Exercise: at which pressure does the band gap of AlGaO3 (Cm) reach 3.44 eV, within 0.01 eV? We answer this with calculations using PBEsol in VASP. The runs can be done at 0, 1.5, 3 and 6 GPa. No other settings are possible.

Start with 0 GPa. The calculation returns 3.18 eV. Since the first run sits at the end of the range and gives a value that is too low, only one direction is open. We try 1.5 GPa. This gives 3.25 eV.

A straight line through the last two runs reaches the target at about 5.6 GPa. The nearest setting available is 6 GPa. It gives 3.44 eV. The result lies within the tolerance. We are done after three runs.

Here are the runs from this exercise, listed in the order they were made.

| pressure (GPa) | band gap (eV) |
|---|---|
| 0 | 3.18 |
| 1.5 | 3.25 |
| 6 | 3.44 |